Which of 12 crystals of space group R3m has a density of 4.22 g/cm³, within 0.20 g/cm³? We calculate the density with r2SCAN in the unnamed plane-wave code, one candidate at a time.

Already known for each candidate is the mean atomic mass, listed here:

| candidate | mean atomic mass (u) |
|---|---|
| TiWGe | 101 |
| InTlP2 | 95 |
| GeSn3Te4 | 117 |
| In2O3 | 56 |
| Cs4NaLiCo2F12 | 45 |
| Rb2IBrO6 | 47 |
| Si3GeSn2C4 | 44 |
| AlIn3As2P2 | 73 |
| AlGa2In2P5 | 55 |
| Zn3Be2Te3Se2 | 75 |
| GaIn4P5 | 68 |
| ZrTaSiC | 78 |

Among crystals of space group R3m, earlier results show that a higher mean atomic mass mostly goes with a higher density. This guides the choice.

The search begins with AlIn3As2P2, whose density is 4.72 g/cm³.

The result exceeds the target. We move to a lower mean atomic mass and pick GaIn4P5 (68 u), which gives 4.60 g/cm³.

By a straight line through the last two results, the target lies near a mean atomic mass of 52 u. Closest among those left is AlGa2In2P5 with 55 u, and it gives 4.07 g/cm³.

This crystal is the one the search looks for, and the search ends after three runs.